**Adjusting shear strain between [1-100] and [0001] to reach a given mean nearest-neighbour distance in SnPbSeS (R3m)**

For SnPbSeS (R3m), the shear strain between [1-100] and [0001] giving a mean nearest-neighbour distance of 2.93 Å, within 0.01 Å, is located through PBE calculations in CP2K. Only the following settings are available for runs: 0, +2.25, +4.5 and +6.75 %.

At 0 %, the result is 2.97 Å.

The first run already used a setting at the end of the range, and its value came out too high. That leaves only the settings on one side of it, so the next run uses +4.5 %. It gives 2.90 Å.

A linear estimate from the last two runs puts the target at about +2.6 %. The run at +2.25 %, the closest setting, gives 2.93 Å.

That meets the target within the tolerance. The search stops here after three runs.

All runs are collected in the following table in the order of execution.

| strain (%) | mean nearest-neighbour distance (Å) |
|---|---|
| 0 | 2.97 |
| 4.5 | 2.90 |
| 2.25 | 2.93 |